Search among crystals of space group Fm-3m for a crystal with a specified maximum zone-centre phonon frequency without LO shift

From 8 crystals of space group Fm-3m, a crystal with a maximum zone-centre phonon frequency without LO shift of 251.9 cm⁻¹, within 20.0 cm⁻¹, was sought. Each candidate was calculated individually with PBEsol in VASP.

Earlier calculations had given the mean nearest-neighbour distance of every candidate. These values are collected in the following table.

```
candidate   mean nearest-neighbour distance (Å)
Li3Ag                                      2.76
ZrHfSn2O6                                  2.22
KLaHf2O6                                   2.21
NaScTi2O6                                  2.06
NaPF6                                      1.71
Ni3Pd                                      2.47
Cs2AgAsCl6                                 2.74
Cs2PdF6                                    2.20
```

Earlier results for crystals of space group Fm-3m had shown a tendency for those with a larger mean nearest-neighbour distance to have a lower maximum zone-centre phonon frequency without LO shift, and the search made use of this.

1. A first calculation for Cs2PdF6 yielded a maximum zone-centre phonon frequency without LO shift of 586.5 cm⁻¹.
2. The next candidate, Cs2AgAsCl6, was chosen for its larger mean nearest-neighbour distance of 2.74 Å, because the previous value was too high. It gave 267.5 cm⁻¹.

With this result, the crystal that was looked for had been found.